## Finding a chosen band gap among crystals of space group P3m1

Which of these 16 crystals of space group P3m1 has a band gap of 1.26 eV, within 0.05 eV? The band gap is calculated with G0W0@PBEsol in VASP, one candidate at a time. Before these calculations, all structures had been relaxed with PBE+D3(BJ).

The table below gives the known mean atomic mass for each candidate.

```
candidate   mean atomic mass (u)
As2Te2ICl                   94.6
Al4TeSe2S                   53.2
In2SeS                      85.2
Mo2TeS3                     69.3
W2SeS3                      90.5
Sn2SeS3                     68.8
Ga4TeSe3                    80.4
Sc2Te2ICl                   84.6
Ga3InTeSe3                  86.1
Ga3InSe3S                   74.1
W2TeS3                      98.6
SnSeS                       76.6
In4TeSe2S                   97.1
Ga4SeS3                     56.8
Ga3InSe4                    80.0
Ga3InSe2S2                  68.3
```

For crystals of space group P3m1, earlier results point to a simple pattern: the mean atomic mass and the band gap tend to move in opposite directions. A higher mean atomic mass mostly means a smaller band gap, and the choice follows from that. A first calculation for Ga4SeS3 yields a band gap of 2.19 eV. Too high. Moving to a higher mean atomic mass, the next choice is Ga3InTeSe3 (86.1 u), which yields 0.76 eV. The last two results, joined by a straight line, suggest a mean atomic mass of about 75.9 u. Next is therefore SnSeS, at 76.6 u, the nearest remaining candidate, giving 1.26 eV. That is close enough to 1.26 eV, which makes this the crystal the search was after.